## Finding a crystal with a target bulk modulus among crystals of space group Pa-3

This section identifies a crystal among 14 crystals of space group Pa-3 whose bulk modulus equals 141 GPa within 4 GPa. Each candidate is calculated in turn with PET-OMAD-S in UPET.

For each candidate, the formation energy is known from earlier calculations, as the following table shows.

| candidate | formation energy (eV/atom) |
|---|---|
| SiP2 | -0.198 |
| GaAs | -0.193 |
| PtP2 | -0.780 |
| SiSb2 | 0.203 |
| RuTe2 | -0.318 |
| InAs | -0.112 |
| PdAs2 | -0.344 |
| SiAs2 | -0.014 |
| AuSb2 | -0.087 |
| CuS2 | -0.198 |
| PtSb2 | -0.486 |
| RhSe2 | -0.466 |
| RuS2 | -0.715 |
| PdSb2 | -0.370 |

The choice of candidates follows a trend seen in earlier results for crystals of space group Pa-3. In these, a higher formation energy usually comes with a lower bulk modulus.

The first candidate is PdSb2, whose bulk modulus comes out at 95 GPa.

Since the result is too low, the next candidate has a lower formation energy. RuS2 (-0.715 eV/atom) gives 173 GPa.

From a straight line through the two most recent results, the target corresponds to a formation energy of about -0.573 eV/atom. The closest remaining crystal is PtSb2 (-0.486 eV/atom), with a result of 107 GPa.

The search does not yield a crystal. By the guiding rule and the computed results, a suitable crystal has a formation energy above -0.715 eV/atom and below -0.486 eV/atom. None of the candidates left untried meets this condition. The nearest value among the results belongs to RuS2 and amounts to 173 GPa.